Which of the films that contain lanthanum has the required ionisation energy

Which of 11 films that contain lanthanum has an ionisation energy of 5.25 eV, within 0.10 eV? To answer this, we calculate the ionisation energy of one candidate after another with PBEsol in the unnamed plane-wave code. Earlier work has established the mean nearest-neighbour distance of all candidates. The values are as follows.

| candidate | crystal structure | film | mean nearest-neighbour distance (Å) |
|---|---|---|---|
| La2MgMnO6(11-20) | R-3 | 5.5 Å | 1.9503 |
| LaNiBi(110) | half-Heusler | 4.7 Å | 2.4978 |
| LaTaSiGeO8(100) | I-4m2 | 6.9 Å | 1.7812 |
| LaBiO4(001) | C2/c | 4.1 Å | 2.1507 |
| La2MgHfSO5(11-20) | – | 11 Å, S at the surface | 2.1336 |
| La2MgHfO6(11-20) | R-3 | 11.4 Å | 2.0878 |
| LaY3O6(11-20) | P3m1 | 7.4 Å | 2.1868 |
| La5As4P(100) | Immm | 8.6 Å | 2.8910 |
| La2SbTe3(100) | P4/nmm | 8.8 Å | 3.0875 |
| LaSbO4(010) | Pbcn | 6.5 Å | 2.0135 |
| La5Bi5S2O18(001) | – | 10 Å, S at the surface | 2.1678 |

For films that contain lanthanum, earlier results indicate that the ionisation energy is mostly lower where the mean nearest-neighbour distance is larger. The choice of candidate is guided accordingly.

The search starts at LaNiBi(110), whose calculated ionisation energy is 3.29 eV. Too low a value calls for a smaller mean nearest-neighbour distance. The next candidate is La2MgMnO6(11-20), at 1.9503 Å, and it yields 5.30 eV. This crystal is therefore the one sought, and the search ends here.